The task is to find the biaxial strain in the (10-10) plane at which AlBAsN (R3m) has a density of 4.124 g/cm³, to within 0.008 g/cm³. The calculations use r2SCAN in GPAW. Only the following settings are available for runs: 0, +0.8, +1.6 and +2.4 %.

A first calculation at 0 % yields 4.238 g/cm³. Here stretching a crystal usually lowers its density. With the value so far too high, that places the next run at +0.8 %, and the result there is 4.183 g/cm³. If the value changes linearly, the target lies at about +1.66 %. So we take +1.6 %, the nearest setting, and find 4.129 g/cm³. That is within the tolerance, and the search is complete.